**Which biaxial strain in the (001) plane gives Si3Sn (P-4m2) the strain normal to the plane we want?**

Using GFN1-xTB in tblite, I look for the biaxial strain in the (001) plane at which the strain normal to the plane of Si3Sn (P-4m2) equals 3.45 %, within 0.30 %. You can choose among -3, -1.5, +1.5 and +3 %, since these are the settings at which runs can be done.

At -1.5 %, the first result is 1.67 %.

The value so far is too low. Since a crystal that is stretched in a plane usually gets thinner across it, I know which side to search on, and I try -3 % next. It gives 3.30 %.

This meets the target of 3.45 % within the tolerance, and the search stops.